A target maximum zone-centre phonon frequency without LO shift among crystals of space group R3m

Using UPET with PET-OMat-S, we calculate the maximum zone-centre phonon frequency without LO shift of 12 crystals of space group R3m one at a time until one comes within 20 cm⁻¹ of 143 cm⁻¹.

Each candidate's mean atomic mass is known in advance, as the following table shows.

| candidate | mean atomic mass (u) |
|---|---|
| MgCuSe2 | 61.4 |
| MnCdAsCl | 69.4 |
| CdSiTeC | 70.0 |
| MgCu3HgS5 | 57.6 |
| GaAg3Pd3Sb | 104.3 |
| GeSn4Te4S | 109.0 |
| CrMo2Si2N5 | 37.0 |
| MgBe3Se2S2 | 34.2 |
| Si3GeSn4 | 79.0 |
| Cd3Sn2Te4Se | 116.4 |
| MgCdS2 | 50.2 |
| Hf2Ti2N3 | 70.7 |

Among crystals of space group R3m, earlier results indicate that the mean atomic mass and the maximum zone-centre phonon frequency without LO shift tend to move in opposite directions. This is used to guide the choice. First up is CdSiTeC, which gives 863 cm⁻¹. Since the result is above the target, the next candidate should have a higher mean atomic mass. We pick GeSn4Te4S (109.0 u), which gives 196 cm⁻¹. A linear estimate through the two most recent results gives a mean atomic mass of about 112.1 u. Of the candidates still available, Cd3Sn2Te4Se lies nearest at 116.4 u, and its result is 133 cm⁻¹. This crystal fits the target of 143 cm⁻¹, which ends the search.